In this example we search for a value of the thickness of a film with (100) faces. At that value, the band gap of SnO2 (P4_2/mnm) should be 1.91 eV, give or take 0.02 eV. We use revPBE in GPAW for every run. All structures had been relaxed in advance. That relaxation used PBEsol, a different method. Only the following settings can be chosen for a run: 4.8, 7.2, 9.5 and 11.9 Å.

The first run is at 9.5 Å. It gives 1.71 eV. The value falls short of the target. To learn which way to go, we need another point. At 11.9 Å we obtain 1.59 eV. The direction was wrong. We switch to 4.8 Å, on the other side. This yields 1.92 eV. We have hit the target within the tolerance. The search is over.